Matching a target volume per atom among crystals that contain copper

Here we search 11 crystals that contain copper for a volume per atom of 42.8 Å³, to within 0.2 Å³. Each candidate is calculated in turn with SevenNet-0, using SevenNet.

The mean atomic mass of each candidate is already known and is listed below.

| candidate | structure | mean atomic mass (u) |
|---|---|---|
| Mn3Cu3Sb2As | P3m1 | 75 |
| AlCu3 | Cu3Au type | 54 |
| Sr2FeCuSO3 | P4/nmm | 47 |
| ScInCu2O4 | P2/m | 44 |
| InCu3O2 | Cmme | 56 |
| TiAlCoCu | P4mm | 49 |
| K2CuPbI6 | Fm-3m | 111 |
| AlNiCu2 | F-43m | 53 |
| AlCuRh | Pmmm | 64 |
| CuMo | R-3m | 80 |
| MgCuW2O8 | P2 | 49 |

Previous results for crystals that contain copper point to a simple pattern. Where the mean atomic mass is higher, the volume per atom is mostly larger as well, and the search follows that.

1. First up is InCu3O2, which gives 15.5 Å³.
2. The result is below the target. Moving to a higher mean atomic mass, we try K2CuPbI6 (111 u), which gives 42.8 Å³.

That is a match, which ends the search after two runs.